Finding the biaxial strain in the (001) plane for a target strain normal to the plane in MnCo2Si (Heusler)

At which biaxial strain in the (001) plane does the strain normal to the plane of MnCo2Si (Heusler) come to 2.09 %, within 0.20 %? This is answered with calculations in UPET 0.3.1, using PET-OMat-S. Calculations are available only at -1.6, -0.8, +0.8 and +1.6 %.

We begin with a run at +1.6 %. This gives -1.91 %.

At this point the value is too low. The relevant fact is that a crystal that is stretched in a plane usually gets thinner across it. This points to -0.8 % as the next setting. The run gives 0.99 %.

The last two runs define a straight line. That line meets the target at about -1.71 %. The next run is at the nearest available setting, -1.6 %, and gives 2.09 %.

The result lies within the tolerance. The search took three runs in total.